# Searching among crystals that contain niobium for a crystal with a chosen electronic permittivity

The search covers 9 crystals that contain niobium and looks for an electronic permittivity of 5.626, allowing 0.100. Candidates are calculated singly with PBE, using VASP.

Each candidate's band gap has been calculated before, and the table below summarizes these results.

| candidate | structure | band gap (eV) |
|---|---|---|
| NbAlO4 | P-4m2 | 2.19 |
| ScNbO4 | P-4m2 | 1.89 |
| NbInPb2O6 | Amm2 | 2.68 |
| NbCu3Se3S | R3m | 1.40 |
| K2TaNbO6 | Fm-3m | 1.78 |
| NbAsO5 | P4/nmm | 3.18 |
| Ba3CaNb2O9 | P-3m1 | 2.85 |
| LiNbO3 | R3m | 2.81 |
| NbPO5 | P4/nmm | 3.26 |

In earlier results for crystals that contain niobium, crystals whose band gap is larger mostly have an electronic permittivity that is lower, which serves as a guide for the selection.

The first calculation, for NbAsO5, yields 4.259. The result falls short of the target, so the search moves to NbAlO4, whose band gap of 2.19 eV is smaller. It gives 6.115. With the last result too high, NbInPb2O6 is chosen next for its larger band gap of 2.68 eV. Its calculation gives 5.625. This crystal satisfies the target within the tolerance, which ends the search after three runs.